# Screening crystals that contain magnesium for a target formation energy

To find which of 15 crystals that contain magnesium reaches a formation energy of -1.11 eV/atom within 0.10 eV/atom, candidates are calculated in turn with r2SCAN in VASP.

Earlier calculations provide the mean nearest-neighbour distance for every candidate. These values are collected in the following table.

```
candidate            mean nearest-neighbour distance (Å)
LaMg2 (Cmcm)                                      3.3192
Mg5Se4S (Immm)                                    2.6805
Mg2SiGeP4 (I-4)                                   2.3317
MgGaAu2 (P6_3/mmc)                                2.7065
MgMn6Ge6 (P6/mmm)                                 2.5502
MgZnTeSe (P3m1)                                   2.5824
Y2Mg3Sb4 (P-43m)                                  2.9320
MgZnHgS3 (P3m1)                                   2.4090
RbMgSb (P4/nmm)                                   3.1987
Sr4MgZnN4 (Cmmm)                                  2.1682
MgIn2SnO6 (P-6m2)                                 2.0274
Mg4Ga2Ag2Se3S5 (P1)                               2.3791
MgCd5O6 (P31m)                                    2.1029
Mg5ZnO6 (P-6m2)                                   2.0076
Mg2Sc3GaO8 (R-3m)                                 2.0230
```

In earlier results for crystals that contain magnesium, candidates with a larger mean nearest-neighbour distance have mostly had a higher formation energy. This is used here to narrow the choice.

For MgGaAu2, the first candidate, the result is -0.45 eV/atom.

Since the last result is too high, Mg4Ga2Ag2Se3S5 is chosen next for its smaller mean nearest-neighbour distance of 2.3791 Å. The calculation gives -1.09 eV/atom.

This crystal is therefore the one that was looked for, and the search ends here.